Among 14 films that contain oxygen, we look for one with an ionisation energy of 5.003 eV, within 0.200 eV. The ionisation energy is calculated with PBEsol using CP2K 2026.2, for one candidate after another. Before these calculations, the structures had been relaxed with another method, HSE06. The table below lists the band gap of each candidate, taken from earlier calculations.

```
candidate	crystal structure	film	band gap (eV)
TeO2(100)	P2_12_12_1	6.4 Å	2.568
LaTaO4(110)	Cmc2_1	3.8 Å	4.199
Mg2V2O7(110)	C2/m	5.0 Å	2.861
Sr3SiO(100)	Pnma	10.6 Å	0.266
Ba2Cu2O3(100)	C2/m	12.9 Å	1.667
Ba2Sn3O8(110)	C2/m	17.1 Å	1.889
Ba3MoO6(010)	C2/m	6.0 Å	2.635
HfO2(010)	Pnma	9.9 Å	3.846
MgGeO3(10-11)	R-3	16.4 Å	2.595
Ca2Ge3O8(110)	C2/m	5.1 Å	3.119
Sc6TeO12(10-11)	R-3	11.8 Å	2.967
NbGaO4(001)	P2/c	12.4 Å	2.653
SrZnO2(010)	Pnma	6.6 Å	1.771
LaNbO4(110)	C2/c	4.9 Å	4.288
```

Since earlier results for films that contain oxygen show that a larger band gap mostly goes with a higher ionisation energy, we can use the band gap to guide the choice.

Our first choice is Sc6TeO12(10-11), and its ionisation energy turns out to be 6.212 eV. This is above the target. A smaller band gap should help. TeO2(100) has a band gap of 2.568 eV, and its result is 6.363 eV. The result for TeO2(100) moved away from the target, against the rule of thumb. So the band gap is not all that counts. The search continues. Being above the target, this result points to a smaller band gap. Ba2Cu2O3(100), with 1.667 eV, was therefore calculated next and gives 3.399 eV. A linear estimate from the two most recent results suggests a band gap of roughly 2.155 eV. The closest candidate left is Ba2Sn3O8(110), at 1.889 eV, which yields 4.887 eV. This matches the target within the tolerance, so this crystal is the one we were looking for.